Choice of biaxial strain in the (001) plane for a target density of states near the Fermi level in NbCoRhRu (Pmmm)

Task: find the biaxial strain in the (001) plane that brings the density of states near the Fermi level of NbCoRhRu (Pmmm) to 1.04 states/eV per atom (tolerance 0.01 states/eV per atom). Method: LDA, program: VASP. The geometries come from an earlier relaxation with PBEsol. The calculations are restricted to the settings 0, +1.5, +3 and +4.5 %.

The search begins at 0 %, where the value is 0.90 states/eV per atom. The first run used a setting at one end of the range, and its value was too low. Only settings on one side remain, so the next run uses +3 %. It gives 0.98 states/eV per atom.

A straight line through the last two runs reaches the target at about +5.3 %. The nearest available setting is +4.5 %, which gives 1.04 states/eV per atom. The result lies within the tolerance, and the search stops here, after three runs.